The aim is to find, among 10 films with (11-20) faces, one with a surface energy of 0.400 J/m² (tolerance 0.080 J/m²). Each candidate is calculated in turn with LDA in Quantum ESPRESSO.

Each candidate already has a calculated mean nearest-neighbour distance from earlier work. These are the values:

```
candidate       crystal structure    film  mean nearest-neighbour distance (Å)
ScAlN2(11-20)                 R3m   9.7 Å                               1.8988
SbAs(11-20)                   R3m  10.1 Å                               2.6236
RbScO2(11-20)                R-3m   4.8 Å                               2.2166
CoIrRu(11-20)                P3m1   5.3 Å                               2.3943
K2ICl(11-20)                 R-3m  11.4 Å                               3.0792
ZnCdO2(11-20)                 R3m   5.0 Å                               1.9197
MnBi(11-20)             NiAs type   6.2 Å                               2.7424
Sn2AsI(11-20)                R-3m   4.2 Å                               2.7864
CdHgSeS(11-20)               P3m1   4.2 Å                               2.4535
YScAlN3(11-20)               P3m1   6.3 Å                               1.9916
```

In films with (11-20) faces, the mean nearest-neighbour distance and surface energy have mostly moved in opposite directions in earlier results: a larger mean nearest-neighbour distance, a lower surface energy. That is used to pick the next candidate.

SbAs(11-20) first: 0.589 J/m². Too high, so next a crystal with a larger mean nearest-neighbour distance: MnBi(11-20) (2.7424 Å), which gives 1.090 J/m². MnBi(11-20) breaks the expected trend, which shows that mean nearest-neighbour distance does not account for everything. Since the value is too high, a larger mean nearest-neighbour distance is needed. K2ICl(11-20), with 3.0792 Å, gives 0.277 J/m². Since the value is too low, a smaller mean nearest-neighbour distance is needed. Sn2AsI(11-20), with 2.7864 Å, gives 0.366 J/m². That is close enough to 0.400 J/m² to be within the tolerance, so this crystal is the one sought.